Our question is which of 12 crystals of three elements has a maximum zone-centre phonon frequency without LO shift of 629.2 cm⁻¹, allowing a tolerance of 20.0 cm⁻¹. We calculate the maximum zone-centre phonon frequency without LO shift with PET-OMat-S in UPET, one candidate after another.

For each candidate we also know the mean nearest-neighbour distance from previous calculations. These values are collected in the following table.

```
candidate  structure  mean nearest-neighbour distance (Å)
NiCu5Sn2        Amm2                                 2.61
SiGe4Sn         Imm2                                 2.51
Fe5Ni3Pt2     P4/mmm                                 2.54
CuPdSn8         C222                                 2.81
HfNb2N3         P2/m                                 2.21
Ti3Cu2Mo       P-3m1                                 2.66
HfSiO4      I4_1/amd                                 1.72
YSc4N5          Immm                                 2.26
Zr4CrN5         Immm                                 2.22
TaCr4C5         R-3m                                 2.07
Cu2GeSe3        Imm2                                 2.42
In2Ag3Sn2       C2/m                                 2.97
```

To choose among the candidates, we rely on earlier results for crystals of three elements. In those, a larger mean nearest-neighbour distance has mostly been accompanied by a lower maximum zone-centre phonon frequency without LO shift. The first candidate is In2Ag3Sn2, and the calculation gives a maximum zone-centre phonon frequency without LO shift of 142.2 cm⁻¹. To bring the value up toward the target, we pick a crystal with a smaller mean nearest-neighbour distance, namely YSc4N5 with 2.26 Å. It yields 623.3 cm⁻¹. With this result we have found the crystal we were after, and no further calculations are needed. In total, the search for 629.2 cm⁻¹ took two runs.